The target was a minimum direct gap of 2.703 eV, within 0.100 eV, among 12 crystals of two elements. Each candidate was calculated separately with LDA in GPAW. The geometries used here came from an earlier relaxation with r2SCAN+D3(BJ).

The table below gave the known mean atomic mass of each candidate.

| candidate | structure | mean atomic mass (u) |
|---|---|---|
| HgTe | P3_221 | 164.09 |
| BrF3 | Cmc2_1 | 34.22 |
| SeI | Aea2 | 102.94 |
| BiF5 | P6_3/mmc | 50.66 |
| ZrBr4 | P2/c | 82.17 |
| BeCl2 | Ibam | 26.64 |
| NbBr4 | C2/m | 82.50 |
| CCl4 | C2/c | 30.76 |
| ZrCl4 | P2/c | 46.60 |
| Te2C | rutile | 89.07 |
| ZrI4 | P2/c | 119.76 |
| P4S5 | P2_1/m | 31.58 |

Earlier results for crystals of two elements had shown that those with a higher mean atomic mass mostly had a smaller minimum direct gap. This guided the choice of candidates.

First, CCl4 was calculated, giving 4.462 eV. The result exceeded the target, and ZrBr4, whose mean atomic mass was 82.17 u, was chosen for its higher mean atomic mass. It gave 2.660 eV. This crystal met the tolerance, and the search stopped after two runs.